Which of 9 crystals of three elements has an effective electron mass of 0.29 mₑ, within 0.02 mₑ? To find out, the effective electron mass was calculated for one candidate after another with LDA in SIESTA.

The band gap of each candidate is already known from earlier calculations and is listed in the table below.

```
candidate          band gap (eV)
Cd2TeSe (P-4m2)             0.47
CdPbTe2 (P3m1)              0.61
MgPbS2 (R-3m)               0.75
Ga2In3P5 (I-4m2)            0.97
CsNa2As (Heusler)           0.65
LiPO2 (P3m1)                1.33
CaP2C (R-3m)                0.51
TaAgO3 (R-3c)               1.66
Ge2OF5 (C2/m)               3.15
```

Among crystals of three elements, previous results show that the effective electron mass is mostly larger where the band gap is larger, so the choice was guided by the band gap.

The search started with CaP2C, giving an effective electron mass of 0.17 mₑ. Since the result is too low, I moved to MgPbS2, whose band gap is larger at 0.75 eV, and this gives 0.30 mₑ. This is within the tolerance, so this crystal is the one that was being looked for.